Target: an elastic constant C11 of 80.60 GPa ± 0.80 GPa for AlH3 (R-3c). Setting varied: biaxial strain in the (0001) plane. Method: PBEsol, run in Quantum ESPRESSO 7.5. Only the settings -0.75, 0, +0.75 and +1.5 % are available for runs.

A first run at 0 % yields 86.75 GPa. Too high. With one run the direction is unknown, so a second run is made at -0.75 %. It gives 91.68 GPa. Drawing a straight line through the last two results puts the target near +0.94 %. The run at +0.75 %, the nearest setting, gives 82.16 GPa. Since the last step fell short, the search goes on to +1.5 %, which gives 77.99 GPa. The search ends without a match. Between +0.75 % and +1.5 % the result passes through 80.60 GPa, but neither run falls within the tolerance. +0.75 % comes closest with 82.16 GPa, and a straight line between the two results suggests about +1.03 %.